This search looks for the biaxial strain in the (010) plane that brings the band gap of Si3Ge3N8 (Pm) to 3.40 eV, with a tolerance of 0.02 eV, using LDA calculations run in CP2K. The geometries were taken from an earlier relaxation with PBEsol. Only the settings -0.8, 0, +0.8 and +1.6 % were available for the runs.

At 0 %, the starting point, the result is 3.53 eV. The value is above the target. Since one run alone does not indicate the direction, we try +0.8 %, which gives 3.39 eV. The search is therefore complete after two runs. For reference, interpolation between the runs gives about +0.743 % as the setting for exactly 3.40 eV.